To find the strain along [0001] under uniaxial stress giving BaTiO3 (R3m) a volume per atom of 13.07 Å³ (tolerance 0.01 Å³), a series of CHGNet 0.3.0+D3(BJ) calculations was run in the chgnet package. Runs are limited to -1.6, -0.8, 0, +0.8 and +1.6 %.

Run 1 at 0 % gives 13.12 Å³.

So far the value is too high. It is known that stretching a crystal usually gives it more volume. The next setting is therefore −1.6 %, which gives 13.01 Å³.

The linear estimate is −0.73 %. The next run is therefore at −0.8 %, and it gives 13.07 Å³.

The deviation from the target is within the tolerance, which ends the search.